**Which of the crystals of 5 elements has the mean nearest-neighbour distance I want?**

The aim is a crystal with a mean nearest-neighbour distance of 2.239 Å, within 0.020 Å, chosen from 13 crystals of 5 elements. Candidates are calculated one by one with MACE-MPA-0 in MACE 0.3.16. The following table gives the mean atomic mass of the candidates, which is known beforehand.

| candidate | mean atomic mass (u) |
|---|---|
| Li4Zn2SiGeO8 (Pm) | 24.20 |
| Sr2ScMnO5F (Pmmm) | 37.41 |
| Ba3SrTaNbS9 (P3m1) | 70.80 |
| NaAlAgBS4 (I-4) | 37.11 |
| Cr3Ag2TeSe5S (P31m) | 77.19 |
| Zr4Ta4SiCN4 (C222) | 84.63 |
| MnCo2Ni2CuPt2 (P4/mmm) | 92.99 |
| BaSrZrSnO6 (P4_2/m) | 53.09 |
| SrLiLaHf3O9 (P3m1) | 60.86 |
| Ca3LaTaAl3O12 (Amm2) | 35.65 |
| BaSrHfSnO6 (P4mm) | 61.81 |
| BaSrTiRuO6 (F-43m) | 46.99 |
| Fe2CoNi2Pd2Pt (Pmmm) | 86.99 |

Earlier results tell me that, for crystals of 5 elements, the mean nearest-neighbour distance mostly follows the mean atomic mass. This guides which candidate I try next. The first candidate is NaAlAgBS4. It gives 2.171 Å. Since the value lies below the target, I choose a crystal with a higher mean atomic mass. This is BaSrTiRuO6 (46.99 u), which gives 2.160 Å. Contrary to what the rule of thumb suggests, BaSrTiRuO6 is further from the target than before. The mean atomic mass alone does not settle the matter, so I go on. Since the value lies below the target, I choose a crystal with a higher mean atomic mass. This is BaSrZrSnO6 (53.09 u), which gives 2.225 Å. The result lies within the tolerance of the target, which makes this the crystal I wanted.